Using PBEsol in VASP 6.6.1, I search for the pressure that gives Ba2ZrHfO6 (P4/mmm) a change in volume per atom of −3.24 %, with a tolerance of 0.10 %. In this workflow I am limited to the settings 1.5, 3, 4.5 and 6 GPa.

The run at 3 GPa comes first and gives −1.70 %. That is too high, and one run does not tell me which way to go, so I make a second run at 6 GPa. It gives −3.25 %. The value is within the tolerance, which completes the search in two runs. An interpolation between the runs puts the exact value of −3.24 % at about 5.98 GPa.